Which of 11 crystals that contain antimony had a band gap of 1.30 eV, within 0.07 eV? To find out, we calculated the band gap of one candidate at a time, using HSE06 in VASP. As a first step, done beforehand, the crystal structures had been relaxed with PBEsol.

Before starting, we collected the known mean atomic mass of each candidate in a table.

| candidate | mean atomic mass (u) |
|---|---|
| KPbSb (P4/nmm) | 123 |
| AlGa2Sb3 (Imm2) | 89 |
| In8Sb7As (Fmm2) | 115 |
| PbSbCl (P3m1) | 121 |
| Ga2In4SbAs2P3 (Cm) | 80 |
| Al3Ga2Sb5 (C2) | 83 |
| Ba2NbSbTe6 (P-3m1) | 125 |
| Al5SbAs4 (I-4m2) | 56 |
| Rb2Al2Sb2O7 (P-3m1) | 45 |
| Al3In3Sb2As3P (P31m) | 77 |
| InBSbN (R3m) | 65 |

We used a trend seen in earlier results for crystals that contain antimony: those with a higher mean atomic mass mostly had a smaller band gap. This guided which candidate we picked.

We began with PbSbCl and obtained a band gap of 0.00 eV.

Since the value was too low, the next candidate needed a lower mean atomic mass. We took AlGa2Sb3 (89 u), which gave 1.30 eV.

Its result fell within the tolerance of the target, and we ended the search after two runs.